# Reaching a set density in Li5BrCl4 (Immm) by adjusting the biaxial strain in the (010) plane

Which biaxial strain in the (010) plane brings the density of Li5BrCl4 (Immm) to 2.574 g/cm³, give or take 0.006 g/cm³? The answer comes from CHGNet 0.3.0+D3(BJ) calculations in the chgnet package. No values are stored for settings other than -1.2, 0, +1.2 and +2.4 %.

The first run, at 0 %, gives 2.537 g/cm³. The value so far is too low. Since stretching a crystal usually lowers its density, the next run uses -1.2 %, which gives 2.574 g/cm³. With the target of 2.574 g/cm³ met within the tolerance, the search ends.